### Screening point defects in crystals that contain arsenic for a chosen change in volume per atom

Out of 10 point defects in crystals that contain arsenic, we want the one with a change in volume per atom of 1.786 %, within 0.090 %. Candidates are calculated in turn with PET-MAD-S 1.6, using UPET. We already have the distance to the site's neighbours for all candidates from earlier calculations. Here they are.

```
candidate	crystal structure	defect	mean distance to neighbours (Å)
GaInAs2	P3m1	Sn-doped, cell of 32 atoms	2.6092
AlGa2InAs4	Pm	12.5% Se	2.6199
AlGa7As5P3	Pm	7.14% Si	2.3968
Cd2Sn2AsP3	C2	16.7% Se	2.7406
Ga3In3SbAs5	Pm	Mg-doped, cell of 24 atoms	2.5791
Ga3As2P	P3m1	Se-doped, cell of 36 atoms	2.5596
GaInAsP	C222	Sn-doped, −2.4% biaxial strain in the (110) plane, cell of 32 atoms	2.5682
SrPtAs	P6_3/mmc	Ge-doped, cell of 24 atoms	2.4296
Ga2AsP	P-4m2	Te-doped, cell of 32 atoms	2.6660
In2SbAs	R3m	Si-doped, cell of 28 atoms	2.5661
```

We can use what is known for point defects in crystals that contain arsenic. In earlier results, those with a larger distance to the site's neighbours mostly had a larger change in volume per atom, so that is how we pick. The first calculation, for Si-doped In2SbAs, gives a change in volume per atom of -1.955 %. Since that is too low, we choose Cd2Sn2AsP3 with 16.7% Se, with a larger distance to the site's neighbours of 2.7406 Å, and obtain 2.660 %. That is too high, so the next pick has a smaller distance to the site's neighbours: Te-doped Ga2AsP, at 2.6660 Å. It gives 1.847 %. So this crystal is the one we were looking for.